Our target is an ionisation energy of 6.81 eV, with a tolerance of 0.09 eV. The candidates are 15 films with (10-10) faces that contain sulfur. We compute their ionisation energies one by one with HSE06@PBE in GPAW. All crystal structures had been optimized with PBE before the calculations. Earlier calculations give the band gap of each candidate. The table below lists these values.

| candidate | crystal structure | film | band gap (eV) |
|---|---|---|---|
| Zn4S3O(10-10) | – | 13 Å, O at the surface | 2.723 |
| MgS(10-10) | P6_3mc | 7.0 Å | 3.776 |
| Zn2SeS(10-10) | P6_3mc | 6.8 Å | 2.757 |
| Zn4TeS3(10-10) | – | 13 Å, Te at the surface | 1.543 |
| GaInS3(10-10) | R32 | 7.4 Å | 2.228 |
| Zn3TeS2(10-10) | – | 10 Å, Te at the surface | 1.609 |
| ZnS(10-10) | wurtzite | 10.0 Å | 3.352 |
| Zn3SeS2(10-10) | – | 10 Å, Se at the surface | 2.757 |
| Mg2Zn3SnSe3S3(10-10) | P31m | 12.1 Å | 2.163 |
| AlInS3(10-10) | R-3 | 3.7 Å | 2.968 |
| NaNbS2(10-10) | P6_3/mmc | 5.9 Å | 0.586 |
| Pb6SeS5(10-10) | P-3m1 | 3.7 Å | 1.560 |
| Zn4SeS3(10-10) | – | 13 Å, Se at the surface | 2.722 |
| Mg6Te2SeS3(10-10) | P31m | 6.4 Å | 3.437 |
| Mg3Te2S(10-10) | – | 12 Å, S at the surface | 3.101 |

We can use a trend found in earlier results for films with (10-10) faces that contain sulfur. In these crystals, the ionisation energy is mostly higher where the band gap is larger. That guides our choice. A first calculation for Zn3SeS2(10-10) yields an ionisation energy of 6.24 eV. This is too low. So we choose a crystal with a larger band gap: ZnS(10-10), with 3.352 eV. It gives 6.83 eV. This lies within the tolerance. The search therefore stops at this crystal.